**Locating a target formation energy among crystals that contain gallium**

Calculations with PBEsol in the unnamed code are made for one candidate at a time, to find which of 12 crystals that contain gallium has a formation energy of −0.4920 eV/atom within 0.1000 eV/atom.

The table below lists the volume per atom of the candidates as known from earlier calculations.

```
candidate	structure	volume per atom (Å³)
GaAgTeSe	I2_12_12_1	27.0
Sc2GaInN4	R-3m	11.1
GaB2PN2	Imm2	14.2
Ba2GaSbO6	P4/mmm	13.2
Ga3In2As5	I-4m2	24.8
ScAl2GaO6	I-42m	9.3
Sc2AlGaO6	Cm	10.9
MgGaInO4	R3m	11.7
AlGa2Ag3S6	P31m	18.2
Ga5InP6	Cm	20.9
Al3Ga4Sb7	R3m	28.8
LiGaAs	P6_3/mmc	16.9
```

Earlier results for crystals that contain gallium indicate that a larger volume per atom mostly comes with a higher formation energy, and the candidates are chosen with this in mind.

As the first candidate, MgGaInO4 is calculated, and its formation energy comes out as −2.0665 eV/atom.

The result falls short of the target, and a candidate with a larger volume per atom is therefore chosen, namely Ga5InP6 (20.9 Å³). It yields −0.3664 eV/atom.

The last two results, joined by a straight line, suggest a volume per atom of about 20.2 Å³. Among those left, AlGa2Ag3S6 (18.2 Å³) is closest, and it gives −0.5273 eV/atom.

The crystal sought is thus found after three runs.